# Pressure and the lattice parameter c of ZnHgS2 (P6_3mc)

I wanted to know at which pressure the lattice parameter c of ZnHgS2 (P6_3mc) reaches 26.48 Å, within 0.02 Å. I answered this with calculations using PBE in Quantum ESPRESSO 7.5. The answer has to come from runs at 0, 1.5, 3 and 4.5 GPa, as I cannot run at any other setting.

At 4.5 GPa, the first run gives 26.24 Å. So far the value is too low. Since pressure usually shortens the lattice parameters, I moved to 3 GPa, which gives 26.35 Å. Taking the last two runs and joining them by a straight line gives about 1.2 GPa for the target. Running 1.5 GPa, the closest available, gives 26.49 Å. With this result the search is finished, after three runs in total.